Finding the share of Si replaced by Ti that gives SiO2 (P3_121) a chosen lattice parameter a

At which share of Si replaced by Ti does the lattice parameter a of SiO2 (P3_121) reach 5.764 Å within 0.040 Å? Determined by calculations with PBE in VASP. Runs are possible only at 0, 33.3, 66.7 and 100 %.

At 33.3 %: 5.372 Å. The result is too low, but a single run does not give the direction. At 100 %: 5.756 Å. The search is complete after two runs, as this result lies within tolerance.